At what biaxial strain in its plane does the mean nearest-neighbour distance of ZrHfSe2S2 (single layer) reach 2.575 Å, within 0.001 Å? Calculations with PBEsol in VASP 6.6.1 answer this. The choice of setting is limited to -2, -1, 0, +1 and +2 %.

The first run, at 0 %, gives 2.567 Å. Current value: too low. Because stretching a crystal usually moves its atoms apart, we move to +2 %. Result: 2.582 Å. By a linear estimate, the target lies at about +1.1 %. The closest available setting is +1 %, and it gives 2.575 Å. The target is 2.575 Å, and this result lies within the tolerance. We stop here.